# ZnO (zinc blende): setting the minimum optical phonon frequency by biaxial strain in the (111) plane

At which biaxial strain in the (111) plane does ZnO (zinc blende) reach a minimum optical phonon frequency of 341.2 cm⁻¹, to within 2.0 cm⁻¹? This is settled by PBE calculations run in Quantum ESPRESSO 7.5. Runs can be done at -2, -1, +1 and +2 % only.

The search starts at −2 %, which gives 376.4 cm⁻¹. With the starting run at the edge of the range and its value too high, all remaining candidates lie on one side. Result for +1 %: 352.0 cm⁻¹. Fitting a straight line to the last pair of runs points to about +2.3 %. At +2 %, the nearest setting on offer, the result is 340.6 cm⁻¹. This meets the tolerance. Search finished.